This section concerns the biaxial strain in its plane needed for the work function of NbWTe4 (single layer) to reach 4.84 eV, within a tolerance of 0.01 eV. I ran PBEsol calculations in GPAW at successive settings. Calculations can be carried out only at the following settings: -1, 0, +1 and +2 %.

The first run, at 0 %, gave 4.80 eV. The result is too low, but one point cannot show the direction of change, so I added a run at +2 %. This gave 4.88 eV.

A straight line through the last two runs reaches the target at about +1.0 %. The nearest available setting is +1 %, which gave 4.85 eV. This is close enough to 4.84 eV to fall within the tolerance, so no further runs were needed.